This search goes through 14 crystals of space group Amm2 that contain nitrogen to find one with a bulk modulus of 342.7 GPa within 10.0 GPa. The calculations use MACE-MPA-0 in MACE, one crystal at a time. For each candidate, the mean nearest-neighbour distance is already known from previous calculations. The values are:

```
candidate	mean nearest-neighbour distance (Å)
TaNbN2	2.22
Ta2NbN3	2.22
Hf3VCN3	2.21
Ti4Ta4CN7	2.13
Zr3VCN3	2.21
Ga3BP3N	2.01
Ta2VCN2	2.00
TaNb4N5	2.23
Ti3MoCN3	2.09
Ti4Cr4CN7	2.03
Ti3VCN3	2.08
Ta5Nb3N8	2.21
Nb3CN2	2.10
Al3BP3N	1.98
```

The choice of candidates is guided by earlier results for crystals of space group Amm2 that contain nitrogen, in which a larger mean nearest-neighbour distance mostly came with a higher bulk modulus.

The search begins with Ti3VCN3. Its calculated bulk modulus is 269.7 GPa. That is below the target, so we choose Ti4Ta4CN7, whose mean nearest-neighbour distance of 2.13 Å is larger. It gives 271.2 GPa. To bring the value up, we go to a larger mean nearest-neighbour distance. The candidate Zr3VCN3, at 2.21 Å, gives 226.9 GPa. Contrary to the rule of thumb, Zr3VCN3 lies further from the target than before. So the mean nearest-neighbour distance does not decide alone, and we go on. Since the value is too low, the next candidate is TaNb4N5, with a larger mean nearest-neighbour distance of 2.23 Å. Its result is 406.0 GPa. That is above the target, so we choose TaNbN2, whose mean nearest-neighbour distance of 2.22 Å is smaller. It gives 342.6 GPa. This crystal therefore meets the requirement, which completes the search.